## Adjusting share of B replaced by Ga to reach a chosen density in BN (zinc blende)

Aim: find the share of B replaced by Ga at which the density of BN (zinc blende) reaches 5.35 g/cm³, within 0.10 g/cm³. Calculations with HSE06 in VASP 6.6.1 answer this. The available settings are 0, 25, 50, 75 and 100 %. No other setting can be run.

First run at 75 %. Result: 5.87 g/cm³. This is too high. The direction is not yet known, so a second run is made at 25 %. It gives 4.63 g/cm³.

A straight line through the last two runs reaches the target at about 54 %. The nearest available setting is 50 %. It gives 5.41 g/cm³. The result is close enough to the target. No further run is needed.